The aim is to find the share of Y replaced by Zr at which the volume per atom of YB2 (P6/mmm) comes to 10.480 Å³, within 0.090 Å³, using PBEsol calculations in VASP 6.6.1. Calculations can be carried out only at the following settings: 0, 25, 50, 75 and 100 %.

At 0 %, the first run gives 11.825 Å³.

With the first run at the end of the available range and its result too high, all remaining candidates lie on one side. 50 % is tried next and gives 10.903 Å³.

Next, a linear estimate through the last two runs gives about 73 %, so the run is made at 75 %, the nearest available. It gives 10.473 Å³.

This is within the tolerance of the target, and the search ends.